The aim is to find the strain along [111] under uniaxial stress that gives CdSe (rock salt) a volume per atom of 23.992 Å³, to within 0.020 Å³. We run calculations with PBE in VASP to find it. Only the following settings are possible for the runs: 0, +1.2, +2.4 and +3.6 %.

We begin with a run at 0 %. It gives 23.676 Å³.

The value so far is too low. We know that stretching a crystal usually gives it more volume. So the next run used +1.2 %. It gave 23.777 Å³.

The last two runs give a linear estimate of about +3.8 %. The nearest available setting is +3.6 %. It gives 23.994 Å³.

This is within the tolerance, and the search is finished.